Among 14 crystals that contain tin, the goal is a volume per atom of 16.1 Å³, within 0.7 Å³. Candidates are calculated individually with r2SCAN+rVV10 using VASP.

As a guide, the mean atomic mass of all candidates is listed here.

```
candidate   structure  mean atomic mass (u)
SiSnTe         P4/nmm                    91
SnSb        rock salt                   120
GeSn3C4          Pmm2                    60
SnPbO2           Pma2                    89
TiSnSe2S2        P2/m                    65
Hf3SnO8         Pm-3m                    65
SnS         rock salt                    75
Si3GeSn2N8         Pm                    36
Sn6O            P-31c                   104
SnSb2Te4         C2/m                   125
Sn4Te2SeS          Pm                   105
HfSnO4         Pmn2_1                    60
GeSnSe2S2        P2/m                    69
Sn4TeSe3           Pm                   105
```

Earlier results for crystals that contain tin suggest that a higher mean atomic mass usually goes with a larger volume per atom, and we use that to guide the choice.

I started with SnSb, whose volume per atom comes out as 28.5 Å³. This is too high. Going to a lower mean atomic mass leads to SnS, at 75 u, which gives 24.1 Å³. That is too high, so the next candidate should have a lower mean atomic mass: GeSn3C4, with 60 u. It gives 15.6 Å³. This crystal matches the target within tolerance, which ends the search.